The aim was to identify the thickness of a film with (100) faces at which WO3 (P4/ncc) has an ionisation energy of 8.941 eV, within 0.010 eV. To this end, r2SCAN calculations were carried out with VASP. Prior to these calculations, all structures were relaxed at the PBEsol level. The search is limited to the values 5.3, 7.9, 10.5 and 13.2 Å, at which calculations can be performed.

At 5.3 Å, a value of 8.771 eV was obtained. The first run was performed at an end of the range of settings and fell short of the target. The remaining candidates therefore lay on one side only, and the calculation was repeated with 10.5 Å, giving 8.991 eV. As the results at 5.3 Å and 10.5 Å enclose the target, the next calculation was carried out at 7.9 Å, which gave 8.936 eV. This result agrees with the target within the tolerance, so that no further runs were required.

The table below gives all of the preceding runs, arranged in the order of their execution.

```
thickness (Å)  ionisation energy (eV)
5.3                             8.771
10.5                            8.991
7.9                             8.936
```